## Finding a set transverse speed of sound among crystals of space group I-4m2 that contain oxygen

Aim: find which of 10 crystals of space group I-4m2 that contain oxygen has a transverse speed of sound of 4.188 km/s, within 0.030 km/s. The transverse speed of sound is calculated with MACE-MPA-0+D3(BJ) in MACE 0.3.16, one candidate at a time.

Each candidate's mean atomic mass is already available:

```
candidate	mean atomic mass (u)
ScNbSi2O8	26.84
YNbSi2O8	30.50
ScTaSi2O8	34.17
HfSi2SnO8	40.11
LaNbSi2O8	34.66
Hf2SiSnO8	52.65
LaTaSiGeO8	45.71
LaTaSi2O8	42.00
LuNbSi2O8	37.67
ScNbSiGeO8	30.55
```

For crystals of space group I-4m2 that contain oxygen, earlier results link mean atomic mass and transverse speed of sound. A higher mean atomic mass mostly comes with a lower transverse speed of sound. The choice below follows this.

The first candidate, LaTaSi2O8, gives 3.537 km/s.

Too low. So the next candidate has a lower mean atomic mass. This is ScNbSiGeO8, at 30.55 u. Result: 4.145 km/s.

A straight line through the last two results puts the target at a mean atomic mass of about 29.74 u. Closest among those left is YNbSi2O8 (30.50 u), which gives 4.203 km/s.

This crystal is the one sought. The search ends.